At which strain along [11-20] under uniaxial stress does the volume per atom of MgCdSeS (P3m1) reach 25.959 Å³, within 0.009 Å³? Calculations with PBEsol in SIESTA 5.4.2 answer this. Calculations can be done for 0, +1.2, +2.4 and +3.6 % and for no other setting.

First run: at +2.4 %, the value is 26.024 Å³.

The value so far is too high. We know that stretching a crystal usually gives it more volume. This points to +1.2 % as the next setting. It gives 25.963 Å³.

This result meets the target. The search stops after two runs.